We look for a crystal among 12 crystals that contain boron with a band gap of 3.15 eV. A deviation of up to 0.10 eV is accepted. Each candidate is calculated separately with VASP at the r2SCAN+rVV10 level. The geometries come from an earlier relaxation with rev-vdW-DF2.

The table below gives the known mean atomic mass of each candidate.

\begin{tabular}{lrr}
\hline
candidate & structure & mean atomic mass (u) \\
\hline
AlB5N6 & P-62m & 13.76 \\
AlB5P3N3 & P3m1 & 18.00 \\
AlB3P2N2 & Cm & 18.67 \\
In2B2PN3 & P-6m2 & 40.53 \\
AlIn2B3N6 & P-6 & 31.09 \\
AgAuB2C2 & P-3m1 & 58.41 \\
AlB3N4 & C2/m & 14.43 \\
BAs & P6\_3/mmc & 42.87 \\
Ga2B2PN3 & P-6m2 & 29.26 \\
Sc2B3N5 & Fmm2 & 19.24 \\
AlB3As2N2 & Pmm2 & 29.66 \\
ScAl3B2N6 & P3m1 & 19.30 \\
\hline
\end{tabular}

For crystals that contain boron, earlier results link mean atomic mass and band gap. As the mean atomic mass rises, the band gap usually falls. The choice follows that link.

Candidate 1 is Ga2B2PN3. It gives 0.00 eV. Too low. We move to a lower mean atomic mass and try AlB5N6 (13.76 u). The result is 4.39 eV. A straight line through the last two results puts the target at a mean atomic mass of about 18.14 u. Of the remaining candidates, AlB5P3N3 comes nearest (18.00 u). It gives 0.00 eV. A linear estimate from the last two points suggests a mean atomic mass near 14.96 u. The closest remaining crystal is AlB3N4, at 14.43 u. The result is 3.21 eV. This crystal meets the target of 3.15 eV within the tolerance. We stop here, after four runs.